The question considered here is which share of Sr replaced by Ca gives Sr3PbO (Pm-3m) a volume per atom of 22.22 Å³, to within 0.20 Å³. It is answered with PBEsol calculations carried out in VASP. The set of settings at which calculations were possible is limited to 0, 33.3, 66.7 and 100 %.

The search begins at 66.7 %, where the value obtained is 23.81 Å³.
This value is too high. Since a single run does not indicate in which direction to proceed, a second calculation is made at 100 %, which yields 22.16 Å³.
Since this agrees with the target of 22.22 Å³ to within the tolerance, the search concludes after two runs.
An interpolation between the runs places the exact value of 22.22 Å³ at approximately 98.8 %.